Among 12 crystals of space group I-4m2, we look for one with a maximum zone-centre phonon frequency without LO shift of 155.77 cm⁻¹ ± 10.00 cm⁻¹. Candidates are calculated one by one with PET-OMat-S in UPET.

The mean nearest-neighbour distance of every candidate is known from earlier calculations and listed below.

```
candidate    mean nearest-neighbour distance (Å)
Ga2InAs2P                                  2.489
Ga3Sb2P5                                   2.480
SiGe4                                      2.462
Ga2GeTe4                                   2.752
AlGa2SbAs2                                 2.534
SrGaCuP2                                   2.614
Ni3Pt3Si2Ge                                2.401
LaCoPtSi2                                  2.574
In5As2P3                                   2.608
Ge4C                                       2.268
GeP2Te4                                    2.780
ErSbO4                                     2.034
```

Earlier results for crystals of space group I-4m2 show that those with a larger mean nearest-neighbour distance mostly have a lower maximum zone-centre phonon frequency without LO shift. This guides the choice.

1. The first calculation, for Ga2InAs2P, gives a maximum zone-centre phonon frequency without LO shift of 320.93 cm⁻¹.
2. The value is too high. Moving to a larger mean nearest-neighbour distance, we take Ga2GeTe4, whose mean nearest-neighbour distance is 2.752 Å, and obtain 195.52 cm⁻¹.
3. Since the value exceeds the target, we pick GeP2Te4, with a larger mean nearest-neighbour distance of 2.780 Å. Its result is 162.30 cm⁻¹.

With this result, the crystal fits the target of 155.77 cm⁻¹, and no further candidates are needed. The search took three runs.